This search looks for the share of Br replaced by Cl at which the formation energy of Cs4NbBiBr12 (R-3m) equals -1.42 eV/atom within 0.01 eV/atom. Each run is a PBE calculation in GPAW. In this workflow I am limited to the settings 0, 25, 66.7, 75 and 100 %.

My first run is at 66.7 % and gives -1.57 eV/atom. That is too low, and one run does not tell me which way to go, so I make a second run at 75 %. It gives -1.59 eV/atom. A straight line through the last two runs reaches the target at about 4.5 %. The nearest available setting is 0 %, which gives -1.42 eV/atom. This result is close enough to the target of -1.42 eV/atom, and I end the search after three runs.